Which of 10 films with (111) faces has a work function of 5.013 eV, within 0.070 eV? The work function is calculated with PBE in VASP, one candidate at a time.

For every candidate, earlier calculations provide the mean nearest-neighbour distance, listed below.

```
candidate	crystal structure	film	mean nearest-neighbour distance (Å)
Co3Ru2(111)	–	10 Å, Ru at the surface	2.443
Ir2P(111)	antifluorite	16.1 Å	2.404
NiAg3(111)	Cu3Au type	9.2 Å	2.747
Fe2Ni3Pt3(111)	–	8 Å, Pt at the surface	2.491
Ni3Bi2As4(111)	–	10 Å, Bi at the surface	2.550
Cu3Pt(111)	Cu3Au type	8.6 Å	2.605
CeSn3(111)	Cu3Au type	5.4 Å	3.187
PdSe2(111)	Pa-3	7.2 Å	2.517
LiZn(111)	–	11 Å, Li at the surface	2.617
CoSi2(111)	fluorite	18.6 Å	2.311
```

Previous results for films with (111) faces point to a simple pattern. Where the mean nearest-neighbour distance is larger, the work function is mostly smaller, and the search follows that. Candidate one is Ni3Bi2As4(111), and it gives 3.946 eV. Too low, so the next pick has a smaller mean nearest-neighbour distance. That is CoSi2(111), at 2.311 Å, and it comes out at 5.098 eV. By a straight line through the two latest points, the target corresponds to a mean nearest-neighbour distance of about 2.329 Å. We pick Ir2P(111), at 2.404 Å, and get 5.014 eV. This is the crystal we were looking for, found after three runs.